**Which pressure brings CdTe (rock salt) to the target density?**

This part looks for the pressure that gives CdTe (rock salt) a density of 6.82 g/cm³, within 0.06 g/cm³. All runs use PBE in the unnamed plane-wave code. Calculations are only available at the following settings: -2, -1, 0, 0.3, 0.7, 1.5, 3, 5, 7.5 and 10 GPa.

To begin with, we calculate at 10 GPa and get 8.05 g/cm³. The value so far is too high. Since pressure raises the density, the next setting to try is 5 GPa, which gave 7.57 g/cm³. A straight line through the last two runs reaches the target at about −2.81 GPa. The nearest available setting is −2 GPa, which gives 6.61 g/cm³. Drawing a straight line through the last two results puts the target at about −0.47 GPa. We run at 0 GPa, the closest setting available, and get 6.94 g/cm³. Following a straight line through the last two runs, the target falls at about −0.73 GPa. So the next run is at −1 GPa, the nearest available setting, giving 6.78 g/cm³. This is close enough to the target of 6.82 g/cm³, and the search ends after five runs.